## Finding the right pressure for the lattice parameter a of GaAlSb2 (P-4m2)

The goal is to find the pressure at which the lattice parameter a of GaAlSb2 (P-4m2) comes to 4.1636 Å, give or take 0.0060 Å. The tool for this is PET-OMAD-S+D3(BJ), run in UPET. The calculations could be run only at 0, 2, 4 and 6 GPa.

The first run, at 0 GPa, gives 4.2870 Å. The result is too high. Basic physics says that pressure usually shortens the lattice parameters. This makes 2 GPa the sensible next setting. It returns 4.2379 Å. Right direction, not far enough. The search continues at 6 GPa, which yields 4.1599 Å. That is within the tolerance, so the search ends here.